Tuning the lattice parameter c of TaNb2N3 (Immm) by pressure

At which pressure does the lattice parameter c of TaNb2N3 (Immm) come to 9.564 Å, within 0.006 Å? The question is addressed by calculations with SevenNet-l3i5, carried out in SevenNet 0.13.0. Because the runs were restricted to 0, 1.5, 3 and 6 GPa, intermediate settings are not considered here.

The search begins at 1.5 GPa, where the result is 9.592 Å. Given that pressure usually shortens the lattice parameters, and that the present value is too high, the setting 3 GPa follows. Its result is 9.576 Å. Further along in the same direction, at 6 GPa, the calculation gives 9.548 Å, as the previous step was too short. The target 9.564 Å falls between the results for 3 GPa and 6 GPa, which are adjacent settings. Both miss the tolerance. Closest: 3 GPa, at 9.576 Å. A straight line between the two results crosses the target near 4.3 GPa.